For Nb2AlC (P6_3/mmc), the question is which biaxial strain in the (11-20) plane brings the in-plane stress to -7.27 GPa, within 0.70 GPa. Runs with PET-OMat-S in UPET 0.3.1 settle it. Only a discrete set of settings can be examined here, namely -2, -1, +1 and +2 %.

At -1 %, the starting point, the result is -3.33 GPa. The value so far is too high. Since more stretching needs more tensile stress, the next setting lies on the side that corrects this, and it is -2 %. It gives -6.91 GPa. This is close enough to the target, and no further run is needed.